Among 10 crystals that contain copper, we look for one with a shear modulus of 20.77 GPa, to within 1.00 GPa. Each candidate is calculated in turn with SevenNet-0, using SevenNet.

Earlier calculations give the volume per atom of each candidate, as listed below.

```
candidate         structure  volume per atom (Å³)
Al5NiCu2Rh2            C2/m                 14.15
Co2Cu2AgAuSn2          Pmmm                 15.53
Co2Cu4PtRu             P4mm                 12.39
CuPTe2                P-4m2                 26.21
NaNiCuS2               P3m1                 16.77
Mn3Zn4Cu              Im-3m                 13.68
LiCuAgTeS3I              P1                 24.86
InCu2Sb              Pmn2_1                 18.54
TiAlCu         half-Heusler                 16.34
CoNi2Cu                Pmm2                 11.13
```

In earlier results for crystals that contain copper, the volume per atom and the shear modulus mostly move in opposite directions: a larger volume per atom tends to come with a lower shear modulus. This informs which candidate we take.

The first candidate is LiCuAgTeS3I, and its shear modulus comes out as 6.17 GPa. Since the value is too low, we pick a candidate with a smaller volume per atom. That is InCu2Sb, at 18.54 Å³, which yields 7.58 GPa. The result falls short of the target. Next comes Al5NiCu2Rh2, with a smaller volume per atom of 14.15 Å³, and it gives 32.47 GPa. A straight line through the last two results puts the target at a volume per atom of about 16.21 Å³. Of the remaining candidates, TiAlCu comes nearest (16.34 Å³), and it gives 31.75 GPa. We are above the target, so we move to a larger volume per atom and take NaNiCuS2 (16.77 Å³). The result is 16.07 GPa. After five runs, the search ends without a match. Going by the results so far and the rule we used to guide the search, the crystal we want should have a volume per atom between 16.34 Å³ and 16.77 Å³. None of the untried candidates lies in that interval. The closest result was that of NaNiCuS2, at 16.07 GPa.